This section describes a search for the biaxial strain in the (001) plane that brings the band gap of BaNaCeAsO6 (F-43m) to 1.76 eV, with a tolerance of 0.02 eV. All runs use PBE+D3 in GPAW. These calculations were performed on structures that had already been relaxed at the PBEsol level. The available settings are limited to -4.5, -3, -1.5 and 0 %, and no runs are possible at other values.

Starting at -3 %, the first result is 1.98 eV.
With the value too high and the direction unknown, the next run is placed at 0 %, where 1.77 eV is found.
The target is thereby met within the tolerance, so no further runs are made.